## Finding the biaxial strain in the (100) plane that gives Mg2VGaP4 (I-4) a chosen volume per atom

For Mg2VGaP4 (I-4) I look for the biaxial strain in the (100) plane at which the volume per atom comes to 21.75 Å³, within 0.02 Å³, using PET-OMAD-S calculations in UPET 0.3.1. My calculations are limited to the following settings: -1, 0, +1 and +2 %.

My first calculation is at 0 %. It gives 21.89 Å³.

Since the value is too high and stretching a crystal usually gives it more volume, I shift to -1 %. The result there is 21.74 Å³.

That is within the tolerance, so I stop here.